We want to find the biaxial strain in the (110) plane at which CdGeP2 (I-42d) has a density of 4.68 g/cm³, give or take 0.01 g/cm³. To get there, we run HSE06 in the unnamed plane-wave code. We can only run it at -3, -2, -1 and 0 %, so those are the settings to pick from.

We start at 0 % and get 4.56 g/cm³. So far the result is too low. The physics helps here: stretching a crystal usually lowers its density. Following that, we pick -2 %, which comes out at 4.68 g/cm³. So we're within the tolerance, and that ends the search.